Which of 11 films that contain iridium has a density of states near the Fermi level of 0.522 states/eV per atom, within 0.050 states/eV per atom? The density of states near the Fermi level is calculated with PBE in GPAW 26.7.0, one candidate at a time. From earlier calculations, the candidates have the following mean nearest-neighbour distances:

| candidate | crystal structure | film | mean nearest-neighbour distance (Å) |
|---|---|---|---|
| PdIr(110) | P4/mmm | 3.9 Å | 2.5806 |
| IrO2(100) | rutile | 11.4 Å | 1.9663 |
| IrRu(11-20) | WC type | 9.6 Å | 2.6088 |
| PdIrGe(100) | P4/nmm | 9.7 Å | 2.4663 |
| Co4Ir(001) | C2/m | 10.7 Å | 2.4663 |
| PtIrSiGe(010) | P2_1/m | 5.5 Å | 2.3997 |
| NiIrRu2Ge2(001) | P-4m2 | 6.2 Å | 2.6173 |
| PtIrGe2(010) | Pmc2_1 | 18.8 Å | 2.4743 |
| Rh2Ir(001) | – | 12 Å, Ir at the surface | 2.6724 |
| Ir2B3(100) | C2/m | 15.7 Å | 1.9789 |
| TiIrSi2(010) | Pmc2_1 | 14.0 Å | 2.4148 |

For films that contain iridium, earlier results link mean nearest-neighbour distance and density of states near the Fermi level: where the mean nearest-neighbour distance is larger, the density of states near the Fermi level is mostly higher. This trend guides the choice.

For the first candidate, PdIrGe(100), the result is 0.620 states/eV per atom. Too high, so we move to a smaller mean nearest-neighbour distance. For TiIrSi2(010), with 2.4148 Å, the result is 0.642 states/eV per atom. The rule of thumb fails for TiIrSi2(010), whose result moved away from the target. The mean nearest-neighbour distance is therefore not the only thing that counts. Since the value is too high, we look for a smaller mean nearest-neighbour distance. PtIrSiGe(010) has 2.3997 Å, and its result is 0.498 states/eV per atom. This is the crystal sought. It was found after three runs.